# Which of the crystals of space group I4/mmm that contain germanium has the wanted minimum optical phonon frequency

Among 8 crystals of space group I4/mmm that contain germanium, we looked for one with a minimum optical phonon frequency of 44.23 cm⁻¹, allowing 4.00 cm⁻¹, and evaluated the candidates one by one with PBEsol in Quantum ESPRESSO 7.5. Earlier calculations provide the volume per atom for the candidates, as summarised in the table.

| candidate | volume per atom (Å³) |
|---|---|
| YRu2Ge2 | 17.3 |
| Ba2GeO4 | 14.7 |
| CaPd2Ge2 | 18.4 |
| Li2GeN2 | 14.4 |
| CaCo2Ge2 | 15.6 |
| SrAg2Ge2 | 20.8 |
| RuGe2 | 14.7 |
| SrCd2Ge2 | 23.2 |

Among crystals of space group I4/mmm that contain germanium, a larger volume per atom has mostly gone with a lower minimum optical phonon frequency in earlier results, and this guides which candidate to try.

For Li2GeN2, the first candidate, the minimum optical phonon frequency is 167.15 cm⁻¹. The value is above the target, and the next candidate therefore has a larger volume per atom. For SrCd2Ge2, with 23.2 Å³, the result is 43.46 cm⁻¹. With this the target of 44.23 cm⁻¹ is met within the tolerance, and this crystal is the answer.